## Matching a required mean nearest-neighbour distance within a set of crystals of space group Cm that contain sulfur

I ask which of 13 crystals of space group Cm that contain sulfur has a mean nearest-neighbour distance of 2.4133 Å, within 0.0200 Å, and calculate the mean nearest-neighbour distance one candidate at a time with r2SCAN in VASP.

I use the known mean atomic mass of the candidates, given below, to guide the search.

| candidate | mean atomic mass (u) |
|---|---|
| Ge2Bi2Te4S | 122.85 |
| Zn4Be2Cd3Hg3S12 | 66.80 |
| Sn7Te3Se3S | 105.91 |
| ZnCu2SnSe3S | 72.52 |
| Cu2HgGeTeS3 | 78.01 |
| Mg5TeSeS3 | 42.43 |
| Pb7Te3Se3S | 150.16 |
| Cd6Se5S | 91.78 |
| Na4TiZn2SnSe6S2 | 57.95 |
| HfCu2HgSeS3 | 85.17 |
| Ge2Sb2Te3SeS | 98.07 |
| ZnBeTeS | 58.51 |
| Ge7Te3Se3S | 82.87 |

Earlier results for crystals of space group Cm that contain sulfur show that those with a higher mean atomic mass mostly have a larger mean nearest-neighbour distance. I use this trend to guide the choice of the next candidate.

The first candidate is Zn4Be2Cd3Hg3S12, for which I obtain 2.3269 Å. The value lies below the target, so I select Cu2HgGeTeS3, with a higher mean atomic mass of 78.01 u. I find 2.3528 Å. A straight line through the last two results puts the target at a mean atomic mass of about 104.20 u. Of the remaining candidates, Sn7Te3Se3S (105.91 u) comes closest and gives 2.8497 Å. From a linear estimate based on the last two results, I expect the target near a mean atomic mass of 81.41 u. The nearest remaining candidate is Ge7Te3Se3S, at 82.87 u, which yields 2.5883 Å. For a target of 2.4133 Å, the results so far narrow the expected mean atomic mass to the interval from 78.01 u to 82.87 u. None of the untried candidates lies within this interval, and the search therefore ends without a hit. The best result, obtained for Cu2HgGeTeS3, was 2.3528 Å.